**Finding the pressure at which Zr2AuBiO6 (P4/mmm) reaches a given mean nearest-neighbour distance**

Using PBE in Quantum ESPRESSO, we search for the pressure at which the mean nearest-neighbour distance of Zr2AuBiO6 (P4/mmm) lies within 0.001 Å of 2.197 Å. The setting cannot be varied freely here, because results can be obtained at 0, 1.5, 3 and 6 GPa and at no other values.

The first run, at 0 GPa, gives 2.223 Å. So far the value is too high. Since pressure usually brings the atoms closer together, the next setting should lie on the side that corrects this, and we therefore try 1.5 GPa, which gives 2.216 Å. A linear estimate from the last two points puts the target at roughly 5.6 GPa, so the next run is at 6 GPa, the nearest setting we can use. It yields 2.197 Å. The result lies within the tolerance, and the search for 2.197 Å is complete after three runs.